We are looking for a crystal among 10 crystals that contain rubidium whose volume per atom is 19.49 Å³, give or take 0.70 Å³. Each candidate is calculated separately with PBEsol in GPAW.

We already know the mean atomic mass of all candidates. Here it is:

```
candidate	mean atomic mass (u)
Rb2Ni3S4 (Fmmm)	52.8
Rb4SiO4 (P-1)	48.2
RbSrFe4As4 (C2/m)	69.6
Rb2KBiF6 (Fm-3m)	53.3
Rb2PtTe2 (Immm)	124.2
CsRbGe2I6 (P4/mmm)	112.5
Rb2GeF6 (Fm-3m)	39.7
RbYSO (Pmm2)	55.6
RbMgF3 (P6_3/mmc)	33.4
Rb2SnF6 (Fm-3m)	44.8
```

Earlier results for crystals that contain rubidium show that those with a higher mean atomic mass mostly have a larger volume per atom. We use this to guide the choice.

The first candidate is Rb2PtTe2, and its volume per atom comes out as 34.08 Å³.

Since the result is too high, the next candidate should have a lower mean atomic mass. We take RbYSO (55.6 u) and get 27.59 Å³.

The value is above the target, so we go to a lower mean atomic mass. Rb2GeF6, with 39.7 u, gives 17.16 Å³.

The last two results give a linear estimate of about 43.3 u for the mean atomic mass. Of the crystals still left, Rb2SnF6 is closest at 44.8 u. Its result is 18.58 Å³.

Since the result is too low, the next candidate should have a higher mean atomic mass. We take Rb4SiO4 (48.2 u) and get 19.87 Å³.

Its value is close enough to 19.49 Å³, which makes it the crystal we wanted. The search took five runs.